**Adjusting pressure to reach a given lattice parameter a in BaTiO3 (cubic perovskite)**

This search finds the pressure for which BaTiO3 (cubic perovskite) reaches a lattice parameter a of 3.898 Å, with a tolerance of 0.005 Å. Runs use LDA in Quantum ESPRESSO. The available settings are limited to 0, 4, 8, 12 and 16 GPa. No other values can be run.

Starting at 0 GPa gives 3.945 Å.

Pressure usually shortens the lattice parameters. As the value is too high, 8 GPa is the next setting to try. It gives 3.896 Å.

That meets the target within the tolerance. The search stops here after two runs.